We look for a crystal with a volume per atom of 9.649 Å³, give or take 0.700 Å³, among 11 crystals that contain calcium. The calculations use r2SCAN in GPAW 26.7.0 and are done for one candidate at a time. For each candidate, the mean atomic mass is known in advance. It is listed here.

```
candidate    structure  mean atomic mass (u)
CaHClO          P6_3mc                    23
CaGe2             R-3m                    62
Ca2FeH6          Fm-3m                    16
SrCaC2O6        Pmc2_1                    25
Ca7La            P-6m2                    52
CaZnC2O6           R-3                    23
CaCN2         P6_3/mmc                    20
CaAg              Cmcm                    74
CaCu4Pt          P-6m2                    82
CaIn2      cubic Laves                    90
CaY2Se4           P2/m                    76
```

For crystals that contain calcium, earlier results suggest that the volume per atom tends to be larger when the mean atomic mass is higher. We let this guide the search.

The first candidate is Ca7La, and its volume per atom comes out as 42.513 Å³. Too high. We therefore choose Ca2FeH6, whose mean atomic mass is lower (16 u), and find 9.488 Å³. This crystal meets the requirement, and we stop here after two runs.